For GaInO3 (R-3), the biaxial strain in the (0001) plane is varied until the minimum direct gap reaches 1.92 eV within 0.01 eV. All runs use BLYP in SIESTA 5.4.2. The crystal structures were relaxed beforehand with a different method, r2SCAN. The set of permitted settings is limited to -0.5, 0, +0.5 and +1 %.

The initial run is made at 0 % and gives 1.90 eV.

The value is below the target, and the direction is not yet known. A second run is made at -0.5 %, giving 1.93 eV. The target of 1.92 eV is met within the tolerance after two runs.